The task is to find which of 14 crystals that contain molybdenum has a formation energy of -0.87 eV/atom, within 0.06 eV/atom. We calculate the formation energy one candidate at a time with LDA in VASP.

The following table gives the mean nearest-neighbour distance of the candidates, taken from earlier calculations.

```
candidate,structure,mean nearest-neighbour distance (Å)
K2MoCl6,Fm-3m,2.57
ZrMo2N3,P6_322,2.18
AlMo2,fluorite,2.54
HfMoN2,P-6m2,2.17
VMoSi2,Pmmm,2.49
ReMoSeS3,P3m1,2.40
TiAlMo2,Heusler,2.68
WMoSi2Ge2,P4mm,2.61
NbMo,P4/mmm,2.63
NbAlMo2,P4/mmm,2.69
WMoSi4,C2/m,2.58
Ti2MoCN2,I4/mmm,2.10
Mn3PtIrMo3,Pm,2.53
VMoP2,P3m1,2.38
```

Among crystals that contain molybdenum, those with a larger mean nearest-neighbour distance mostly have a higher formation energy, according to earlier results. We use this to choose the next candidate.

1. We start with TiAlMo2, which gives -0.01 eV/atom.
2. Too high. The next choice is ReMoSeS3, with a smaller mean nearest-neighbour distance of 2.40 Å, and it returns -0.70 eV/atom.
3. Fitting a straight line to the last two points gives a mean nearest-neighbour distance of roughly 2.33 Å. Of the remaining crystals, VMoP2 comes closest at 2.38 Å. It yields -0.84 eV/atom.

This crystal satisfies the target of -0.87 eV/atom within the tolerance, and the search closes after three runs.